The biaxial strain in the (0001) plane required for a set volume per atom in ZnS (P6_3mc)

The task is to determine the biaxial strain in the (0001) plane that brings the volume per atom of ZnS (P6_3mc) to 19.842 Å³, allowing a deviation of 0.010 Å³. Each run is a Stillinger-Weber calculation in LAMMPS 22 Jul 2025. Consider only 0, +0.5, +1 and +1.5 %, since runs at any other setting are not possible here.

The run at 0 % returns 19.749 Å³.

The current result is too low. It is known that stretching a crystal usually gives it more volume. The search therefore moves to +0.5 %, which gives 19.835 Å³. Result: +0.5 %, with 19.835 Å³, which is within tolerance of the target 19.842 Å³.